### AlInCu2O4 (P-3m1): finding the biaxial strain in the (0001) plane that gives a chosen strain normal to the plane

At which biaxial strain in the (0001) plane does the strain normal to the plane of AlInCu2O4 (P-3m1) come to 0.4 %, within 0.1 %? I answered this with SevenNet-0+D3(BJ) calculations in SevenNet 0.13.0. Runs can be done at -1.6, -0.8, +0.8 and +1.6 % and at no other setting.

The search began at -1.6 %, with a result of 0.7 %. The value so far is too high. Since a crystal that is stretched in a plane usually gets thinner across it, I moved to +0.8 %, which gave -0.4 %.

Following a straight line through the last two runs leads to about -0.95 %. The nearest available setting, -0.8 %, gave 0.4 %. Since this lies within the tolerance, no further runs were needed. The search took three runs in total.

The table below lists every run described above, in the order in which I made them.

```
strain (%)  normal strain (%)
-1.6                      0.7
0.8                      -0.4
-0.8                      0.4
```